We looked for the biaxial strain in the (001) plane that brings the density of MgSiO3 (C2/m) to 3.26 g/cm³, with a tolerance of 0.01 g/cm³, using PET-MAD-S 1.6 in UPET 0.3.1. Our choice was restricted to the settings we could actually run, which were 0, +1.5, +3 and +4.5 %.

At +4.5 %, the result is 3.11 g/cm³. So far the value is too low. We know that stretching a crystal usually lowers its density, so the next step was +1.5 %, which gave 3.26 g/cm³. That is within the tolerance, so the search stops here.